The aim is to find which of 14 crystals of space group C2 has a formation energy of −2.6464 eV/atom, within 0.0700 eV/atom. The formation energy is calculated with PBE+D3 in CP2K, one candidate at a time. Each candidate's mean nearest-neighbour distance, as obtained in earlier calculations, is given in the table.

```json
[
  {"candidate": "P4S3O3", "mean nearest-neighbour distance (Å)": 1.82},
  {"candidate": "SiSe2", "mean nearest-neighbour distance (Å)": 2.31},
  {"candidate": "SiS2", "mean nearest-neighbour distance (Å)": 2.14},
  {"candidate": "SiGeAs2Cl2", "mean nearest-neighbour distance (Å)": 2.18},
  {"candidate": "TeSe5", "mean nearest-neighbour distance (Å)": 2.50},
  {"candidate": "Zn6TeSe3S2", "mean nearest-neighbour distance (Å)": 2.40},
  {"candidate": "Cd3SeS2", "mean nearest-neighbour distance (Å)": 2.56},
  {"candidate": "Mg2Cd2Te3Se", "mean nearest-neighbour distance (Å)": 2.70},
  {"candidate": "GeSnO4", "mean nearest-neighbour distance (Å)": 1.86},
  {"candidate": "As4S3O3", "mean nearest-neighbour distance (Å)": 1.99},
  {"candidate": "SnSiO4", "mean nearest-neighbour distance (Å)": 1.77},
  {"candidate": "Zn6Te2Se3S", "mean nearest-neighbour distance (Å)": 2.44},
  {"candidate": "Bi4S3O3", "mean nearest-neighbour distance (Å)": 2.41},
  {"candidate": "SiO2", "mean nearest-neighbour distance (Å)": 1.63}
]
```

In crystals of space group C2, earlier results link a larger mean nearest-neighbour distance mostly to a higher formation energy. This trend guides which candidate comes next.

Cd3SeS2 comes first and gives −0.6078 eV/atom. Too high, so we move to a smaller mean nearest-neighbour distance: SiO2, with 1.63 Å, gives −2.6809 eV/atom. With the target of −2.6464 eV/atom met within tolerance, this crystal ends the search. In total, two runs were made.